It is to be determined at which share of P replaced by As the volume per atom of In2SbP (P3m1) is 33.019 Å³, with a tolerance of 0.090 Å³. PBE calculations in the unnamed code are used for this. For this question, results can be obtained at 0, 33.3, 66.7 and 100 % only.

A first run was made at 66.7 %, giving 32.413 Å³. A second run at 33.3 % was needed, because the value was too low and one run alone gives no direction. It yielded 31.837 Å³. The next run was made on the other side, at 100 %, because the last step had gone the wrong way. It gave 33.005 Å³. This agrees with the target of 33.019 Å³ within the tolerance. The search is therefore completed, after three runs.